Question: which of 10 crystals that contain tantalum reaches a formation energy of -0.48 eV/atom, to within 0.10 eV/atom? Candidates are run one after another with MACE-MPA-0 in MACE. The table below lists the mean nearest-neighbour distance of each candidate, as found in earlier calculations.

| candidate | mean nearest-neighbour distance (Å) |
|---|---|
| ZrTa7Si8 (Pmmm) | 2.59 |
| ZrTaNbN3 (Cm) | 2.21 |
| Ta3Nb5N8 (P-6m2) | 2.22 |
| ScTaPb2Se6 (Fm-3m) | 2.75 |
| Ta5Nb3C8 (R-3m) | 2.23 |
| Sr3Ta2SnO9 (P4/mmm) | 2.20 |
| TaC (WC type) | 2.28 |
| ScTaO4 (Cmc2_1) | 1.97 |
| TaSi (Pnma) | 2.49 |
| ScTaPb2O6 (Fm-3m) | 2.19 |

The choice is guided by earlier results for crystals that contain tantalum, where the formation energy is mostly higher when the mean nearest-neighbour distance is larger.

A first calculation for ScTaPb2O6 gives a formation energy of -2.51 eV/atom.

That is too low, so next comes a crystal with a larger mean nearest-neighbour distance: ZrTa7Si8, at 2.59 Å. It gives -0.27 eV/atom.

A straight line through the last two results puts the target at a mean nearest-neighbour distance of about 2.55 Å. Of the crystals left, TaSi comes nearest (2.49 Å) and gives -0.44 eV/atom.

This crystal is the one we were after, and the search ends.